Volume per atom of In2O3 (R-3c) as a function of share of In replaced by Al

The share of In replaced by Al is varied until the volume per atom of In2O3 (R-3c) equals 11.887 Å³ to within 0.200 Å³. Each run is a calculation with LDA in VASP 6.6.1. Calculations are available only at the following settings: 0, 25, 50, 75 and 100 %.

A first calculation is carried out at 75 %. It gives 9.257 Å³. This is too low. Since a single run does not show in which direction to move, a second run is made at 100 %, giving 8.376 Å³. A linear estimate based on the last two results places the target near 0 %. The run is made at the closest available setting, 0 %, and yields 12.443 Å³. From the last two points, a linear estimate puts the target at roughly 14 %. Using 25 %, the nearest available setting, the calculation gives 11.268 Å³. No available setting reproduces 11.887 Å³ within the tolerance. The neighbouring settings 0 % and 25 % bracket the target, and the better of them, 0 %, gives 12.443 Å³. A straight line through both results reaches the target at approximately 12 %.